This search looks among 12 films with (010) faces for one whose band gap is 2.222 eV within 0.090 eV, calculating candidates one by one with LDA in SIESTA 5.4.2.

Earlier calculations provide the mean nearest-neighbour distance for every candidate, as summarised below.

| candidate | crystal structure | film | mean nearest-neighbour distance (Å) |
|---|---|---|---|
| SnSiO4(010) | Cmmm | 6.4 Å | 1.8434 |
| GeSnO4(010) | Cmmm | 10.0 Å | 1.9354 |
| Li2RuSb2(010) | Cmcm | 7.0 Å | 2.7078 |
| K2PdO2(010) | Immm | 10.5 Å | 2.1988 |
| Pb2TeS(010) | – | 8 Å, S at the surface | 2.9470 |
| TaNbMo2(010) | – | 9 Å, Nb at the surface | 2.7000 |
| Fe2Co3Mo(010) | – | 12 Å, Mo at the surface | 2.3877 |
| CrMo(010) | – | 11 Å, Cr at the surface | 2.4975 |
| V2Cr3Mo5(010) | – | 11 Å, V at the surface | 2.5402 |
| K2SCl2O5(010) | – | 11 Å, S at the surface | 1.7885 |
| Zr2TiO6(010) | – | 8 Å, Ti at the surface | 1.9431 |
| Ta2Cr3Mo5(010) | – | 11 Å, Ta at the surface | 2.5676 |

Among films with (010) faces, a larger mean nearest-neighbour distance has mostly gone with a smaller band gap in earlier results, which helped direct the search.

Starting with K2PdO2(010), the calculated band gap is 0.496 eV.

The result is below the target, so SnSiO4(010), with a smaller mean nearest-neighbour distance of 1.8434 Å, is calculated next and gives 1.524 eV.

To raise the result, we choose a crystal with a smaller mean nearest-neighbour distance, K2SCl2O5(010) at 1.7885 Å, which gives 3.321 eV.

Taken together, the results so far and the rule that guided the search place the wanted crystal at a mean nearest-neighbour distance between 1.7885 Å and 1.8434 Å, yet none of the candidates still untried falls in that interval. The closest result came from SnSiO4(010), at 1.524 eV, and the search ends here after three runs.